Selecting among crystals of space group I4/mmm by their Fermi velocity

Among 10 crystals of space group I4/mmm, we look for one with a Fermi velocity of 12.98 ×10⁵ m/s, within 0.40 ×10⁵ m/s, calculating the Fermi velocity with r2SCAN in the unnamed plane-wave code for one candidate at a time.

The mean atomic mass of each candidate is already available, as the following table shows.

```
candidate,mean atomic mass (u)
YC2,38
Ti2Mo,64
AgAu2,167
Nb2Mo,94
Hf2Mo,151
InAu2,170
V2Mo,66
AlCuPd2,76
In,115
Au2Pd,167
```

Among crystals of space group I4/mmm, a higher mean atomic mass has mostly gone together with a higher Fermi velocity in earlier results. This trend guides which candidate we try next.

First in line is YC2. Its Fermi velocity is 9.65 ×10⁵ m/s. The value lies below the target, so we move to AlCuPd2, whose higher mean atomic mass of 76 u should help. It gives 10.33 ×10⁵ m/s. Since the value is too low, the next candidate should have a higher mean atomic mass. We chose Nb2Mo, with 94 u, and found 5.43 ×10⁵ m/s. The rule of thumb fails for Nb2Mo, whose result moved away from the target. The mean atomic mass is clearly not all that counts, but we keep going. To bring the result up, we pick a crystal with a higher mean atomic mass, namely AgAu2 (167 u), and obtain 12.72 ×10⁵ m/s. AgAu2 gives 12.72 ×10⁵ m/s, close enough to 12.98 ×10⁵ m/s, and is the answer after four runs.